We are looking for a mean nearest-neighbour distance of 2.31 Å, within 0.04 Å, among 12 crystals of space group P2/m. The mean nearest-neighbour distance is calculated for one crystal at a time, with PBEsol in VASP 6.6.1.

The candidates and their known mean atomic mass are as follows.

```
candidate,mean atomic mass (u)
CrRuB8,23.95
CoNiPd2O4,49.31
TaPt2WTe8,147.98
TaNbW2,160.38
Hf5TiN6,85.36
SrYbMg4Sb4,84.49
RbMg4ScAs4,52.73
Y2Sc2AlInAs6,71.59
ZnCdAu2,142.93
Cr2WMoN4,54.98
TiMo3,83.93
Ni5Si3Ge2,52.30
```

This trend holds for crystals of space group P2/m in earlier results: a higher mean atomic mass mostly comes with a larger mean nearest-neighbour distance. It helps us decide which candidate to try.

First up is CoNiPd2O4, with a result of 1.91 Å. Being below the target, the result points to a higher mean atomic mass. For Hf5TiN6 (mean atomic mass 85.36 u), the calculation gave 2.21 Å. This is too low, so a crystal with a higher mean atomic mass is chosen next: ZnCdAu2, with a mean atomic mass of 142.93 u. It gives 2.83 Å. The search ends without finding a suitable crystal. By our rule and the values computed so far, the mean atomic mass should lie between 85.36 u and 142.93 u, yet none of the remaining candidates falls there. The closest result was for Hf5TiN6, which gave 2.21 Å.